It was to be found at which pressure the lattice parameter a of K2LuAgCl6 (Fm-3m) comes to 10.379 Å, within 0.020 Å. For this, calculations were run with PBE+D3 in CP2K. Runs can only be carried out at the following settings: 0, 1, 2 and 4 GPa.

First, a run at 0 GPa was made, giving 10.485 Å.

The run so far gave a value that is too high, and pressure usually shortens the lattice parameters. This points towards 2 GPa, which was run next and gave 10.297 Å.

By a linear estimate through the last two runs, about 1.1 GPa would be needed. At 1 GPa, the nearest setting available, 10.384 Å was obtained.

The target of 10.379 Å is met within the tolerance, so no further runs were needed.